**Searching over the pressure for a wanted lattice parameter c of Ti (hcp)**

The lattice parameter c of Ti (hcp) depends on the pressure. We look for the pressure that gives 4.5520 Å, within 0.0030 Å. For this we run PBEsol calculations in the unnamed code. Only a fixed set of settings is available. These are 0, 1.5, 3 and 4.5 GPa.

The first setting tried is 0 GPa. It yields 4.5856 Å. The last result was too high. The next step follows from the fact that pressure usually shortens the lattice parameters. We therefore try 3 GPa. The run gives 4.5507 Å. This value is close enough to the target. No further runs are needed.